# Effect of biaxial strain in the (0001) plane on the minimum direct gap of NaBeSb (P6_3/mmc)

To find the biaxial strain in the (0001) plane that gives NaBeSb (P6_3/mmc) a minimum direct gap of 1.64 eV (within 0.01 eV), we ran a series of LDA calculations in GPAW. Structural relaxation was done separately, with PBEsol, ahead of the calculations reported here. Keep in mind that the calculations are available at -2.4, -1.6, -0.8 and 0 % and at no other settings.

The first run, at -2.4 %, gives 1.43 eV. Starting from an extreme setting, the first result was too low. Settings on that side are exhausted by definition, so we move inward to -0.8 %. The result there is 1.64 eV. Done after two runs: the setting -0.8 % gives 1.64 eV, within tolerance.